The question considered here is the biaxial strain in the (0001) plane at which WSe2 (P6_3/mmc) attains a minimum direct gap of 1.786 eV, with a tolerance of 0.020 eV. Calculations with r2SCAN, carried out in GPAW, are used to answer it. Structural relaxation had been performed separately, with PBE+D3(BJ), before the values reported here were computed. Calculations are available only at -1.6, -0.8, 0, +0.8 and +1.6 %.

Initially, a run is made at +1.6 %. It returns 1.489 eV. A value that is too low at the very edge of the range leaves only one direction open. Accordingly, 0 % is tried next, with a result of 1.688 eV. On a linear estimate from the last two points, the target would be met at about -0.79 %. A run at -0.8 %, the nearest setting available, gives 1.797 eV. This lies within the tolerance, and no further runs are required.

The runs described above are listed below in the order in which they were carried out.

| strain (%) | minimum direct gap (eV) |
|---|---|
| 1.6 | 1.489 |
| 0 | 1.688 |
| -0.8 | 1.797 |